Which shear strain between [11-20] and [1-100] brings the band gap of Zn2TeSe (P3m1) to 0.33 eV, within 0.01 eV, was established by successive PBE calculations with GPAW. Only the settings 0, +1.5, +3 and +4.5 % can be examined, as the runs are restricted to these values.

The search begins at 0 %, where the value is 0.46 eV. With the first run placed at one end of the range of settings and its result too high, the remaining candidates all lay on one side, and the following run, at +3 %, gave 0.37 eV.

A linear estimate based on the two most recent runs places the target near +4.3 %, so the next calculation is made at +4.5 %, the closest available setting. It yields 0.33 eV. That result falls within the tolerance, which brought the search to an end.